Search for the biaxial strain in the (110) plane that sets the in-plane stress of GaN (rock salt)

The aim is to find the biaxial strain in the (110) plane at which GaN (rock salt) has an in-plane stress of 7.7 GPa, within 0.9 GPa. The in-plane stress is calculated with r2SCAN in the unnamed code. Calculations are available only at -1.5, -0.75, +0.75 and +1.5 %.

The search begins at +0.75 %, with a result of 4.2 GPa. The value so far is too low. Since more stretching needs more tensile stress, the next setting is +1.5 %, which gives 8.1 GPa. This meets the target of 7.7 GPa within the tolerance, and no further runs are needed.